## Hunting for a particular density among crystals of space group Amm2

Calculations with r2SCAN+rVV10 in the unnamed code, made one candidate at a time, are used to find which of 11 crystals of space group Amm2 reaches a density of 4.6 g/cm³, within 0.2 g/cm³.

The table below gives the mean atomic mass, already known, for each of the candidates.

```
candidate,mean atomic mass (u)
MnCdCu4Sn2S8,57
BaTiO3,47
Li12Mn4SO11,18
Ba2NbBiO6,67
Ca2Ti2SO5,29
ScNbSn2F6,49
Ba2TaBiO6,76
Ba2TiPbO6,63
Al4As3P,45
ScNbPb2F6,67
ScNbGe2F6,40
```

Previous results for crystals of space group Amm2 suggest a useful rule: where the mean atomic mass is higher, the density is mostly higher too. The search makes use of this.

For Li12Mn4SO11, the first crystal calculated, the density is 2.9 g/cm³. The result falls short, pointing to a crystal with a higher mean atomic mass. We take ScNbGe2F6, at 40 u, and obtain 4.5 g/cm³. This crystal is the one the search set out to find.